Using SIESTA with PBE, we locate the shear strain between [1-100] and [11-20] at which GaInP2 (P3m1) reaches a mean nearest-neighbour distance of 2.444 Å to within 0.001 Å. The available settings are limited to 0, +1.8, +3.6 and +5.4 %.

We start at 0 % and obtain 2.450 Å. Because the first run already sits at the end of the available range and its result is too high, the search continues on the one remaining side with +1.8 %, which yields 2.447 Å. The last two runs define a straight line that meets the target at about +3.6 %. We therefore calculate at +3.6 %, the nearest option, which gives 2.444 Å. This value is within the tolerance, which ends the search.